This search looks for the biaxial strain in the (0001) plane that gives BeO (wurtzite) a volume per atom of 6.881 Å³. The tolerance is 0.010 Å³. Each run uses r2SCAN in GPAW. Only -1, -0.5, 0, +0.5 and +1 % can be used. Other settings are not available for runs.

The first run is at 0 %. It gives 6.990 Å³. The value so far is too high. It is known that stretching a crystal usually gives it more volume. The next setting is therefore −1 %. It gives 6.876 Å³. This is within the tolerance. The search ends.